This search asks which of 9 crystals that contain palladium reaches a density of 10.5 g/cm³, with a tolerance of 0.1 g/cm³. The calculations use PBE in VASP 6.6.1 and treat the candidates one by one. The table below gives the mean atomic mass of each candidate, a value we already know before the search begins.

| candidate | mean atomic mass (u) |
|---|---|
| NiPdGe (Amm2) | 79 |
| NiPdTeS (P3m1) | 81 |
| Al3Pd4Si (R3) | 67 |
| FePd3 (Fm-3m) | 94 |
| TiPd5 (F-43m) | 97 |
| NiPdSiGe (P2_1/m) | 66 |
| Pd2Pt3 (R-3m) | 160 |
| YAlPdO4 (I4mm) | 41 |
| La2Ga4Pd3Ir (P4mm) | 107 |

We can let earlier results guide the search. Among crystals that contain palladium, those with a higher mean atomic mass have mostly also shown a higher density.

To get started, we calculate YAlPdO4 and obtain 5.3 g/cm³. This is too low, so we next try a crystal with a higher mean atomic mass: FePd3, whose mean atomic mass is 94 u. It gives 10.5 g/cm³. This crystal therefore meets the target of 10.5 g/cm³ within the tolerance, and the search stops after two runs.